Question: which of 10 crystals that contain indium reaches an elastic constant C33 of 201.0 GPa, within 7.0 GPa? Candidates are taken one by one and calculated with MACE-MPA-0+D3(BJ) in MACE 0.3.16. For each candidate, the mean nearest-neighbour distance is already available from earlier work. The table lists them.

| candidate | structure | mean nearest-neighbour distance (Å) |
|---|---|---|
| GaIn3Te2S2 | P3m1 | 2.6348 |
| Al2GaInSb4 | P-4m2 | 2.6785 |
| InSe | R3m | 2.6603 |
| Ga2InBiO6 | R3 | 2.0199 |
| AlGa2In2Sb5 | R3m | 2.6995 |
| Ga3In5Te8 | P3m1 | 2.7098 |
| LiInO2 | R-3m | 2.2111 |
| YSc2InN4 | R3m | 2.3001 |
| In2CuAgS4 | P-4m2 | 2.4214 |
| YInN2 | P-4m2 | 2.2224 |

Among crystals that contain indium, a larger mean nearest-neighbour distance has mostly gone with a lower elastic constant C33 in earlier results. The search uses this to pick candidates.

Candidate 1 is LiInO2. The calculation gives 154.3 GPa.

That is below the target, so the next candidate has a smaller mean nearest-neighbour distance: Ga2InBiO6, at 2.0199 Å. It gives 201.2 GPa.

That matches the target 201.0 GPa within the tolerance, and the search ends after two runs.